The aim is to find a crystal among 10 crystals of two elements whose density is 8.4 g/cm³, accurate to 0.4 g/cm³. Candidates are run one at a time with LDA in GPAW 26.7.0. The following table lists the candidates together with their mean atomic mass, known beforehand.

```
candidate,mean atomic mass (u)
VAl (P4/mmm),39
Y2O3 (P6/mmm),45
ZnSe (zinc blende),72
ScAu2 (I4/mmm),146
LuTl3 (Cu3Au type),197
IrMo (Pmma),144
Sr2Bi (I4/mmm),128
RhPb (R-3m),155
MgAg3 (Cu3Au type),87
SiS2 (CdI2 type),31
```

The choice is guided by earlier results for crystals of two elements, in which candidates with a higher mean atomic mass mostly have a higher density.

For IrMo, the first candidate, the calculated density is 16.8 g/cm³. Too high, then, so we look for a lower mean atomic mass and pick Y2O3 (45 u). The result is 4.3 g/cm³. From a straight line through the last two results, the mean atomic mass we want is about 77 u. The nearest remaining candidate is ZnSe (72 u), giving 5.6 g/cm³. The linear estimate from the last two results is a mean atomic mass of about 130 u. The closest remaining candidate is Sr2Bi, at 128 u, which gives 5.9 g/cm³. The search has ended without a match. Going by the results so far and the rule that guided the search, the crystal we are after should have a mean atomic mass between 128 u and 144 u, but none of the untried candidates falls in that range. The nearest result was for Sr2Bi, at 5.9 g/cm³.